### Screening crystals that contain yttrium for a target volume per atom

Which of 14 crystals that contain yttrium has a volume per atom of 12.3 Å³, within 0.4 Å³? I calculate the volume per atom candidate by candidate with r2SCAN in VASP.

I use the known mean atomic mass of each candidate, given in this table:

```
candidate    structure  mean atomic mass (u)
YTl3        Cu3Au type                   176
Y3Sc2InN6         P3m1                    46
YAl2InN4          Pmmm                    39
Y6ScInN8          C2/m                    50
Lu2Y3AlO9         P31m                    53
YSc2GaN4          R-3m                    38
Y3InP4           Pm-3m                    63
YScIn2N4          P3m1                    52
YTaPb2O6          Pmm2                    78
LuYAl2O6        P2_1/c                    41
YTeO              Cmce                    78
Y2Sc3Al3N8          Cm                    32
YMgNO           P4/mmm                    36
YGa3        Cu3Au type                    75
```

Guide for the search: among crystals that contain yttrium, earlier results show that a higher mean atomic mass mostly comes with a larger volume per atom. I start with YTl3. Its volume per atom comes out as 26.5 Å³. Since the result exceeds the target, I choose Y3InP4, with a lower mean atomic mass of 63 u. It yields 22.7 Å³. The value is above the target. I move to Y2Sc3Al3N8, whose mean atomic mass is lower (32 u), and obtain 11.5 Å³. The linear estimate points to a mean atomic mass of about 34 u. I take YMgNO, whose mean atomic mass of 36 u is nearest among the remaining ones, and get 12.7 Å³. This crystal is the one I was looking for, so the search ends here.